Controlling the volume per atom of BaF2 (fluorite) with the strain along [110] under uniaxial stress

Runs with PBEsol in Quantum ESPRESSO 7.5 were used to locate the strain along [110] under uniaxial stress at which the volume per atom of BaF2 (fluorite) equals 19.42 Å³ to within 0.02 Å³. The set of possible settings is fixed: -1.5, 0, +1.5 and +3 %.

Starting at +1.5 %, the result is 19.64 Å³.

So far the value is too high. The next setting follows from the fact that stretching a crystal usually gives it more volume, which points to 0 %. Its result is 19.53 Å³.

The straight line through the two most recent points crosses the target at about −1.5 %. Running at −1.5 %, the nearest option, gives 19.43 Å³.

That meets the target within the tolerance, and the search ends there.

All runs mentioned so far are collected below in the order they were run.

```
strain (%)  volume per atom (Å³)
1.5                        19.64
0                          19.53
−1.5                       19.43
```